At which strain along [010] under uniaxial stress does the uniaxial stress of Li2ScTaS4 (P2/m) equal 3.8 GPa, within 0.4 GPa? PET-MAD-S 1.6 calculations in UPET are used to answer this. Runs are available at -3, -1.5, +1.5 and +3 % and at no intermediate or further settings.

At -1.5 %, the first calculation gives -2.2 GPa.

So far the result is too low. From physics, more stretching needs more tensile stress. Accordingly, +3 % was run next, and it gave 3.6 GPa. The target is reached at +3 %, where the value is 3.6 GPa.